Among 13 films that contain iron, which has a net spin moment per atom of 1.80 μB? We accept a deviation of 0.07 μB. The net spin moment per atom comes from r2SCAN+rVV10 calculations in VASP, one candidate at a time. The geometries come from an earlier relaxation with PBEsol.

The density of states near the Fermi level of every candidate is known from earlier calculations. The table lists them.

| candidate | crystal structure | film | DOS within 0.2 eV of the Fermi level (states/eV per atom) |
|---|---|---|---|
| Fe3Te4Se2(010) | – | 9 Å, Se at the surface | 0.56 |
| Fe2PdPt(100) | I4/mmm | 5.7 Å | 0.78 |
| FeSb2(010) | Pnnm | 16.1 Å | 0.54 |
| Fe3NiPd(001) | – | 13 Å, Pd at the surface | 0.61 |
| FeB4(010) | Pnnm | 13.2 Å | 0.20 |
| FeRu(001) | Fd-3m | 5.5 Å | 1.17 |
| Fe3Ge(111) | Cu3Au type | 8.3 Å | 0.69 |
| MnAlFe2(110) | Heusler | 4.0 Å | 0.78 |
| Fe3NiPt(001) | – | 13 Å, Pt at the surface | 0.60 |
| Fe2B(101) | I4/mcm | 6.4 Å | 0.41 |
| FePdSi4(11-20) | R-3m | 3.8 Å | 0.43 |
| Fe4Co(001) | I4/mmm | 14.1 Å | 0.69 |
| CrFeRh2(110) | Pmmm | 4.2 Å | 1.07 |

For films that contain iron, earlier results show that a higher density of states near the Fermi level mostly goes with a larger net spin moment per atom. This guides the choice.

Starting with FeB4(010), we obtain 0.05 μB.

The value is too low. Next comes Fe2PdPt(100), whose density of states near the Fermi level is higher, at 0.78 states/eV per atom. It gives 1.78 μB.

That matches the target of 1.80 μB. The search ends here.